Here we search 10 crystals that contain selenium for a band gap of 1.380 eV, allowing 0.060 eV. The calculations use PBE+D4 in VASP and treat one candidate at a time. The crystal structures used here had been relaxed beforehand with PBEsol.

Each candidate comes with a known mean atomic mass, listed here.

```
candidate,mean atomic mass (u)
MgZn4Te2Se3 (R3m),78
Hg2TeSe (Pmc2_1),152
MgCd4Te2Se3 (R3m),97
Cd4TeSe2S (Pm),96
MgCd3Se4 (Cmmm),85
CdSe (zinc blende),96
GaAgSe2 (Ama2),84
BiSeCl (Pnma),108
MgSe (wurtzite),52
HgSe (wurtzite),140
```

Among crystals that contain selenium, a higher mean atomic mass has mostly gone together with a smaller band gap in earlier results. This helps us decide which candidate to try next.

The first candidate is MgCd4Te2Se3, and its band gap comes out as 0.409 eV. We are below the target, and a crystal with a lower mean atomic mass comes next: MgSe, at 52 u. Its result is 2.662 eV. A linear estimate gives a mean atomic mass of about 78 u. Among the remaining candidates, MgZn4Te2Se3 comes closest at 78 u. It gives 0.829 eV. So the search ends without a match. Taking the results so far together with the rule that guided the search, the crystal we want should have a mean atomic mass between 52 u and 78 u, yet none of the candidates we have not tried falls in that range. The closest we came was MgZn4Te2Se3, at 0.829 eV.